The aim was to find which of 12 crystals of space group Cmmm had a Fermi velocity of 6.657 ×10⁵ m/s, within 0.200 ×10⁵ m/s. The Fermi velocity was calculated for one candidate at a time with WC in FLEUR. Before these calculations, all structures were relaxed with PBEsol.

The mean atomic mass was available for all candidates before the search and is shown in the following table.

```
candidate  mean atomic mass (u)
Fe3Ni                        57
TiNbGe2                      72
TaMo3                       117
CoCu3                        62
TiNbSi2                      49
MgW                         104
Fe3Co                        57
VW3                         151
AlW                         105
Nb2WMo                      116
TiMo                         72
TaW                         182
```

For crystals of space group Cmmm, earlier results indicated that the Fermi velocity is mostly higher where the mean atomic mass is higher. This was used to pick candidates.

1. The search started from TiNbGe2, which gave 4.050 ×10⁵ m/s.
2. To raise the value, a higher mean atomic mass was needed. VW3, with a mean atomic mass of 151 u, came next and gave 6.106 ×10⁵ m/s.
3. A straight line through the last two results put the target at a mean atomic mass of about 172 u. Of the crystals left, TaW came nearest (182 u), and it gave 6.665 ×10⁵ m/s.

This was the crystal that had been looked for, and the search ended after three runs.